At which biaxial strain in the (100) plane does the strain normal to the plane of PbS2 (I4/mcm) reach -1.2 %, within 0.1 %? Calculations with r2SCAN in VASP 6.6.1 answer this. Runs are possible only at -1, -0.5, +0.5 and +1 %.

The search starts at +0.5 %. The result is -0.6 %. So far the value is too high. It is known that a crystal that is stretched in a plane usually gets thinner across it. This points to +1 % as the next setting. The result is -1.2 %. The result is close enough to the target. No further runs are needed.